Matching the Young's modulus to a target across crystals that contain yttrium

Which of 13 crystals that contain yttrium has a Young's modulus of 98.8 GPa, within 10.0 GPa? The Young's modulus is calculated with PET-MAD-S 1.6 in UPET 0.3.1, one candidate at a time.

The candidates and their volumes per atom, as obtained in earlier calculations:

| candidate | volume per atom (Å³) |
|---|---|
| YSc4AlN6 (P2/m) | 11.4 |
| YScF6 (Fm-3m) | 18.4 |
| Y2ScZn8In (Pmm2) | 18.5 |
| BaCaY2Mg8 (P3m1) | 28.6 |
| Y2PF3 (Cmmm) | 24.0 |
| YSc2N3 (Immm) | 12.5 |
| LuYCl6 (Fm-3m) | 35.7 |
| YP (rock salt) | 23.0 |
| YHfCu2Si4 (P4mm) | 16.4 |
| YSc2InN4 (I4/mmm) | 12.6 |
| YGaN2 (P-4m2) | 14.6 |
| Y2Sc3N5 (Immm) | 12.7 |
| Y2InN3 (I4/mmm) | 14.1 |

Guide for the choice: in earlier results for crystals that contain yttrium, the Young's modulus was mostly lower where the volume per atom was larger. LuYCl6 comes first and gives 45.0 GPa. Since that is too low, BaCaY2Mg8, with a smaller volume per atom of 28.6 Å³, is next. Result: 49.6 GPa. The result is below the target. We move to a smaller volume per atom and take Y2PF3 (24.0 Å³), which gives 71.1 GPa. The linear estimate is a volume per atom of about 18.1 Å³. Of the remaining candidates, YScF6 comes closest with 18.4 Å³, and it gives 91.8 GPa. That is the crystal sought. Search complete after four runs.